We want the pressure at which BaLiLaTeO6 (F-43m) has a minimum direct gap of 3.99 eV, to within 0.04 eV, and we find it with r2SCAN calculations in the unnamed code. Runs are possible at 0, 4, 8 and 16 GPa, and at no other settings.

At 16 GPa, the first calculation comes out at 4.59 eV. The opening run sat at one end of the range of settings, and its value was too high. With only one direction left to explore, we move to 8 GPa, which produces 4.29 eV.

On a straight line through the last two points, the target sits at about 0.0 GPa. The closest setting available is 0 GPa, with a result of 3.92 eV. The target sits between what 0 GPa and 8 GPa gave, so the next run goes in between, at 4 GPa, and yields 4.12 eV. Neither 0 GPa nor 4 GPa works. These neighbouring settings give results on either side of the target of 3.99 eV, but both fall outside the tolerance. The best we can do is 0 GPa, which gives 3.92 eV, while a straight line between the two results crosses the target at about 1.4 GPa.